Target: a lattice parameter a of 3.215 Å (tolerance 0.008 Å) for ScRu (CsCl type), adjusted through the share of Ru replaced by Al. Method: PET-OMat-S, UPET. Calculations are available only at 0, 25, 75 and 100 %.

Starting at 25 %, the calculation gives 3.248 Å. Since the result exceeds the target and one run does not indicate the direction, a second calculation was made at 75 %. It yields 3.329 Å. Drawing a straight line through the last two points places the target at about 5 %. The run at 0 %, the nearest available setting, gives 3.211 Å. This value lies within the tolerance of the target, and the search stops here.

The following table lists all runs in chronological order.

<table>
<tr><th>share replaced (%)</th><th>a (Å)</th></tr>
<tr><td>25</td><td>3.248</td></tr>
<tr><td>75</td><td>3.329</td></tr>
<tr><td>0</td><td>3.211</td></tr>
</table>